I wanted to find the pressure at which the minimum direct gap of TiCoAs (half-Heusler) reaches 2.257 eV, within 0.009 eV, using G0W0@PBE calculations in ABINIT. Structural relaxation was done separately, with PBEsol, before these runs. I can only run calculations at the following settings: 0, 2.5, 5 and 10 GPa.

I began with a run at 10 GPa, which gave 2.341 eV. I started at the end of the available range and got a value that was too high. That leaves only the settings on one side, and I continued with 2.5 GPa, which gave 2.209 eV.

The linear estimate from the two latest runs is 5.2 GPa. Taking the nearest setting, 5 GPa, I obtained 2.255 eV. The result lies within the tolerance of the target, so no further runs are needed.